Looking through point defects in crystals that contain iridium for the right substitution energy

The task here is to pick out, from 14 point defects in crystals that contain iridium, one with a substitution energy of -1.01 eV to within 0.10 eV. The substitution energy is calculated one crystal after another, using PET-OMAD-S in UPET 0.3.1.

We already have the distance to the site's neighbours for all candidates from earlier calculations:

```
candidate      crystal structure                      defect  mean distance to neighbours (Å)
PtIrMo6                     Pm-3  Cu-doped, cell of 32 atoms                            2.722
ScIr2                cubic Laves  Mg-doped, cell of 24 atoms                            3.061
Rh2IrSn                   I4/mmm  Ag-doped, cell of 32 atoms                            2.812
Ti2Al2NiCu2Ir              P-4m2  Zn-doped, cell of 32 atoms                            2.594
LaIrGe3                     I4mm  Sb-doped, cell of 25 atoms                            2.538
Li2IrReO6                     R3  Mo-doped, cell of 40 atoms                            1.915
Al3Rh2Ir                    Cmmm  Cd-doped, cell of 24 atoms                            2.669
Li2GaIr                    F-43m  Zn-doped, cell of 32 atoms                            2.567
LiBeCuIr                   F-43m  Pt-doped, cell of 32 atoms                            2.397
IrSn2                   fluorite  In-doped, cell of 24 atoms                            2.779
IrRu                        R-3m  Ag-doped, cell of 32 atoms                            2.737
IrWO5                       Amm2  Ta-doped, cell of 28 atoms                            1.977
IrGe4                     P3_121  Ru-doped, cell of 30 atoms                            2.515
BaIr2P2                   I4/mmm  Se-doped, cell of 25 atoms                            2.623
```

Guide for the choice: in earlier results for point defects in crystals that contain iridium, those with a larger distance to the site's neighbours mostly also have a higher substitution energy. Candidate 1 is Zn-doped Ti2Al2NiCu2Ir, with a substitution energy of 0.10 eV. The result is above the target, so the next candidate should have a smaller distance to the site's neighbours. Pt-doped LiBeCuIr has 2.397 Å and comes out at -1.02 eV. That matches the target of -1.01 eV, and the search is done after two runs.